# The shear strain between [100] and [001] at which Fe2CoRh (P4/mmm) reaches a chosen mean nearest-neighbour distance

The mean nearest-neighbour distance of Fe2CoRh (P4/mmm) depends on the shear strain between [100] and [001], and the task is to find the setting at which it equals 2.4465 Å within 0.0010 Å. All calculations use PBEsol in GPAW. Only the settings 0, +1.12, +2.25 and +3.38 % are available for the runs.

At 0 %, the first run gives a value of 2.4769 Å. With the first run at an extreme setting and its value too high, all remaining choices lay on one side. Of these, +1.12 % was taken next. Its result was 2.4663 Å.

Drawing a straight line through the last two runs places the target near +3.2 %. The closest setting that can be used is +3.38 %, and there the result is 2.4470 Å. This result lies close enough to the target, so no further runs are needed.